Using UPET and PET-OMat-S, we look for the biaxial strain in the (110) plane at which the calculated strain normal to the plane of V6SnSb (Pm-3) equals -1.2 %, allowing a deviation of 0.2 %. Only -2, -1, +1 and +2 % are available as settings for the runs, and any answer must be chosen from among them.

The first calculation, at -2 %, yields 2.2 %.
Since the value is too high and a crystal that is stretched in a plane usually gets thinner across it, there is no need to test settings on the other side. The next run, at -1 %, produces 1.1 %.
A straight line through the last two runs reaches the target at about +1.1 %. The nearest available setting is +1 %, and it gives -1.1 %.
This meets the target of -1.2 % within the tolerance, and the search is complete.